# The hunt for a set Fermi velocity among crystals of space group R-3m

Among 8 crystals of space group R-3m, the aim is one with a Fermi velocity of 1.50 ×10⁵ m/s, give or take 0.09 ×10⁵ m/s. The Fermi velocity is calculated with rev-vdW-DF2 in VASP for one candidate after another.

Each candidate comes with a known mean atomic mass, shown in the following table.

\begin{tabular}{lr}
\hline
candidate & mean atomic mass (u) \\
\hline
TaS2 & 82 \\
Sc2GeSe & 60 \\
Sc2GeTe & 73 \\
PdTe & 117 \\
Sc2GeS & 49 \\
GeSe2 & 77 \\
CuCl2 & 45 \\
SnTe2 & 125 \\
\hline
\end{tabular}

Earlier results for crystals of space group R-3m show that those with a higher mean atomic mass mostly have a higher Fermi velocity as well, which helps guide the choice.

1. Starting with Sc2GeS, the calculation gives 4.31 ×10⁵ m/s.
2. Too high, then. Next is CuCl2, whose mean atomic mass of 45 u is lower, and it yields 1.51 ×10⁵ m/s.

This is the crystal the search was looking for, found after two runs.